Goal: find the biaxial strain in its plane at which the minimum direct gap of GaS (single layer) reaches 3.1 eV, within 0.1 eV. Calculations with PBE in FLEUR are used to answer this. Relaxation of the structures was done separately, with PBEsol, ahead of these runs. Of all possible settings, only -3, -1.5, 0, +1.5 and +3 % can be used in a run.

The search starts at 0 %, which gives 2.7 eV. That is too low, and one run does not show which way to move, so a second run goes at -1.5 %. It gives 3.1 eV. That is within tolerance, so the search stops here.